Target: a volume per atom of 21.791 Å³ for ScPO4 (I-4), within 0.008 Å³. Variable: biaxial strain in the (001) plane. Method: PET-OMAD-S in UPET 0.3.1. Runs are possible only at the following settings: 0, +0.8, +1.6 and +2.4 %.

The search starts at 0 %, which gives 21.729 Å³. +1.6 % is chosen next because the value so far is too low and stretching a crystal usually gives it more volume. It gives 21.846 Å³. A straight line through the two latest results gives about +0.85 %. The nearest setting that can be used is +0.8 %. It gives 21.796 Å³. The value is within the tolerance. The search ends.

For reference, the runs described above are listed below in order of execution.

```
strain (%),volume per atom (Å³)
0,21.729
1.6,21.846
0.8,21.796
```